The question addressed here is at which biaxial strain in the (0001) plane the density of W4Mo (R-3m) comes to 17.45 g/cm³, allowing a deviation of 0.03 g/cm³. Calculations with PET-OMAD-S, run in UPET 0.3.1, are used to answer it. Calculations in this data set can be run only at -1, 0, +1 and +2 %, and no intermediate settings are available.

Starting at -1 %, the value obtained is 17.84 g/cm³. The value so far was too high, and since stretching a crystal usually lowers its density, the search moved to 0 %, which gave 17.66 g/cm³. Drawing a straight line through the two most recent results puts the target at about +1.2 %. The closest setting that can be used is +1 %, which gives 17.47 g/cm³. This meets the target of 17.45 g/cm³ within the tolerance, and the search stopped after three runs in total.

The table below lists every run described above in the order in which it was carried out.

```
strain (%)  density (g/cm³)
-1                    17.84
0                     17.66
1                     17.47
```